To find the pressure that brings the lattice parameter a of CoNiRuSi6 (P3m1) to 3.808 Å (within 0.002 Å), I ran a series of r2SCAN calculations in the unnamed plane-wave code. My runs are limited to 0, 1.5, 3 and 4.5 GPa, with nothing in between.

My first run was at 0 GPa, which gives 3.820 Å. At this point the value is too high. Since pressure usually shortens the lattice parameters, I moved to 1.5 GPa, which gave 3.809 Å. So 1.5 GPa does it, with 3.809 Å, close enough to 3.808 Å. It took two runs.